### Screening the elastic constant C12 of crystals of space group P4/mmm that contain silver

Among 12 crystals of space group P4/mmm that contain silver, we seek one whose elastic constant C12 is 57.7 GPa within 4.0 GPa, calculating candidates one by one with PET-MAD-S 1.6 in UPET.

The table below lists the formation energy of every candidate, taken from earlier calculations.

```
candidate	formation energy (eV/atom)
CsAgF2	-1.79
AgIr2W	-0.01
Ag2BrF	-0.77
TiAl2Ag	-0.26
Cs2ScAgCl6	-2.05
NaSc2AgTe2Se2	-1.19
NaAgICl	-1.17
Al5AgWMo	-0.07
LiLa2MgAg4	-0.22
CaAg2IN	-0.33
NaSc2AgSe4	-1.41
Rb2AgBiCl6	-1.49
```

Among crystals of space group P4/mmm that contain silver, a higher formation energy mostly goes with a higher elastic constant C12, according to earlier results. The search uses this trend to pick the next candidate. Calculation starts with AgIr2W, whose elastic constant C12 comes out at 106.9 GPa. A value that is too high calls for a lower formation energy, so NaSc2AgTe2Se2, whose formation energy is -1.19 eV/atom, is calculated next, giving 37.6 GPa. The last two results, taken along a straight line, suggest a formation energy of roughly -0.85 eV/atom. Among the candidates left, Ag2BrF with -0.77 eV/atom is the closest match and gives 48.8 GPa. A linear estimate from the last two results places the target near a formation energy of -0.44 eV/atom. The closest remaining candidate is CaAg2IN (-0.33 eV/atom), which yields 64.8 GPa. At this point the search is closed without a result. Its guiding rule and the values obtained so far require formation energy between -0.77 eV/atom and -0.33 eV/atom. The untried candidates all lie outside this window. The nearest computed value was CaAg2IN's, at 64.8 GPa.